# Finding the biaxial strain in the (001) plane that gives Si2GeO6 (C222) a target volume per atom

We run VASP 6.6.1 with PBE at several values of the biaxial strain in the (001) plane until the volume per atom of Si2GeO6 (C222) lies within 0.02 Å³ of 14.78 Å³. We restrict the calculations to the settings -2, -1, 0, +1 and +2 %, since the setup admits no others.

We begin with a run at 0 %. It gives 14.89 Å³. The current value is too high. Since stretching a crystal usually gives it more volume, the search moves to -2 %, which gives 14.65 Å³. A straight line through the last two runs reaches the target at about -0.9 %. The nearest available setting is -1 %, and it gives 14.78 Å³. With this result inside the tolerance around the target of 14.78 Å³, the search concludes after three runs.